The aim is to find, among 15 crystals of space group R3m that contain arsenic, one with a formation energy of 0.279 eV/atom, within 0.030 eV/atom. Candidates are calculated one at a time with PBEsol in VASP. Below, the known mean atomic mass is given for each candidate.

```
candidate     mean atomic mass (u)
Al5As3P2                        42
GaSb3As3P                       86
Ga4AsP2N                        54
Ni2AsI                          80
In2SbAs                        107
Al4AsN3                         28
Zn2AsF                          56
Ga2SbAs                         84
RuPbAs2                        115
Al2SbAs                         63
InCdAsTe                       107
Al2Ga5Sb3As4                    76
ZnPtAs2                        103
Al5B2As7                        49
CdSiAs2                         73
```

Earlier results for crystals of space group R3m that contain arsenic show that those with a higher mean atomic mass mostly have a higher formation energy, and this guides the choice.

Ga4AsP2N is the first candidate. Its formation energy is -0.231 eV/atom.

Since the result is too low, ZnPtAs2 is chosen for its higher mean atomic mass (103 u). It gives 0.018 eV/atom.

RuPbAs2 follows, as its mean atomic mass of 115 u is higher and the last result was too low. The result is 0.271 eV/atom.

The search is complete, since this crystal's result is within the tolerance.